Which of 8 crystals of space group I4/mcm has a band gap of 6.624 eV within 0.200 eV? The band gap is calculated with PBE+D3(BJ) in VASP 6.6.1, one candidate at a time.

From earlier calculations, the candidates have the following mean nearest-neighbour distances.

\begin{tabular}{lr}
\hline
candidate & mean nearest-neighbour distance (Å) \\
\hline
ScH4NF4 & 1.5196 \\
AuPb2 & 3.0236 \\
AlH4NF4 & 1.4184 \\
CdGeS2 & 2.4412 \\
GaH4NF4 & 1.4632 \\
SiO2 & 1.6728 \\
Li2Au & 2.6359 \\
InH4NF4 & 1.5532 \\
\hline
\end{tabular}

For crystals of space group I4/mcm, earlier results indicate that the band gap is mostly smaller where the mean nearest-neighbour distance is larger. This guides the choice.

CdGeS2 comes first and gives 0.000 eV.

Being too low, the result calls for a smaller mean nearest-neighbour distance. AlH4NF4, with 1.4184 Å, gives 6.601 eV.

This result is within tolerance of the target, so this is the crystal sought.